Tuning the volume per atom of SiSn3O8 (P2) through the strain along [100] under uniaxial stress

The aim is to find the strain along [100] under uniaxial stress that brings the volume per atom of SiSn3O8 (P2) to 10.918 Å³ within 0.005 Å³. We calculate this with PBEsol in VASP. We compute this quantity only at 0, +1, +2 and +3 %.

Starting at 0 %, we obtain a value of 10.819 Å³.

So far the value is too low. The known trend that stretching a crystal usually gives it more volume points toward +2 %, and the run there produces 10.885 Å³.

A linear estimate from the last two runs puts the target near +3.0 %, so we run at +3 %, the closest available setting, and obtain 10.919 Å³.

With this value inside the tolerance around the target of 10.918 Å³, the search concludes.